Using r2SCAN in VASP 6.6.1, we calculate the effective hole mass of 10 crystals of space group I-4 in sequence until one reaches 0.53 mₑ within 0.06 mₑ. All structures had been relaxed with PBEsol prior to these calculations. Below, each candidate is given with its minimum direct gap from prior calculations.

```
candidate,minimum direct gap (eV)
BaSrWMoO8,4.5
ZrHfTi2O8,3.8
MgGa2GeN4,2.5
YV2BiO8,2.7
Cd5Te4Se,1.2
CaZrHfPbO6,3.9
BPS4,2.7
Mg2SiSnN4,3.0
LiLaW2Se8,0.6
YTi2NbO8,2.9
```

The choice of the next candidate follows a trend seen in earlier results for crystals of space group I-4: a larger minimum direct gap mostly accompanies a larger effective hole mass.

We start with YV2BiO8, which gives 1.51 mₑ. Too high: the next candidate needs a smaller minimum direct gap. Cd5Te4Se, at 1.2 eV, yields 0.22 mₑ. To raise the result, the search moves to a larger minimum direct gap with MgGa2GeN4 (2.5 eV), which gives 0.53 mₑ. The search concludes with this crystal, which matches the target.